Finding the strain along [001] under uniaxial stress that gives BaSrHfTiO6 (Pmmm) a chosen mean nearest-neighbour distance

The task is to find the strain along [001] under uniaxial stress at which BaSrHfTiO6 (Pmmm) has a mean nearest-neighbour distance of 2.1789 Å, give or take 0.0010 Å. We use MACE-MPA-0 in MACE and try one setting after another. Only -1.5, -0.75, 0, +0.75 and +1.5 % are available as settings for the runs, and any answer must be chosen from among them.

We begin with a first run at 0 %, which gives 2.1817 Å.

Since the result so far is too high and since stretching a crystal usually moves its atoms apart, the sensible next step is -0.75 %. Running it gives 2.1764 Å.

The search stops at this point because the target 2.1789 Å falls between the results of the neighbouring settings -0.75 % and 0 %, and both lie outside the tolerance. The closer one is -0.75 %, giving 2.1764 Å. Interpolating along a straight line between the two results places the target at about -0.40 %.